This section seeks the biaxial strain in the (001) plane at which Fe3Ni2 (P4/mmm) attains a strain normal to the plane of 1.4 %, to within 0.1 %, using PET-OMat-S as implemented in UPET. Calculations are available only at -2.4, -1.2, +1.2 and +2.4 %, so the answer can be given only in terms of these settings.

At +1.2 %, the initial run produces −1.2 %. It is established that a crystal that is stretched in a plane usually gets thinner across it. As the value found up to this point is too low, the search continued at −1.2 %, where the calculation gave 1.1 %.

The last step went in the right direction but not far enough, so the next run is made further on, at −2.4 %, giving 1.4 %. With this value inside the tolerance, the search is complete, having taken three runs in total.